We have 11 crystals of space group P4mm that contain copper and want the one whose elastic constant C11 is 223 GPa, give or take 6 GPa. Each candidate is calculated separately with EAM in LAMMPS 22 Jul 2025. Earlier calculations give the following volumes per atom for the candidates:

| candidate | volume per atom (Å³) |
|---|---|
| Cu3Ag3Au2 | 15.188 |
| Fe2Co3Cu3 | 11.614 |
| Co3NiCu5Pt | 11.676 |
| Co3Ni4Cu | 11.102 |
| CoNi2Cu | 11.171 |
| Co2CuAg | 13.095 |
| NiCu2Ag | 13.340 |
| Ti7Al4Cu3 | 16.216 |
| ZrTiCu2 | 15.343 |
| Co3Cu3Pt2 | 11.854 |
| Co3Ni3Cu2 | 11.202 |

For crystals of space group P4mm that contain copper, previous results suggest that the volume per atom and the elastic constant C11 tend to move in opposite directions. So a candidate with a larger volume per atom is likely to have a lower elastic constant C11. The first candidate is CoNi2Cu, and its elastic constant C11 comes out at 290 GPa. We are above the target, so I chose NiCu2Ag, which has a larger volume per atom (13.340 Å³). The calculation gives 150 GPa. The linear estimate through the last two runs is a volume per atom near 12.209 Å³. The best match left is Co3Cu3Pt2, with 11.854 Å³, giving 206 GPa. A straight line through the last two results puts the target at a volume per atom of about 11.403 Å³. Of the remaining candidates, Co3Ni3Cu2 comes nearest (11.202 Å³), and it gives 220 GPa. So this crystal is the one, found after four runs.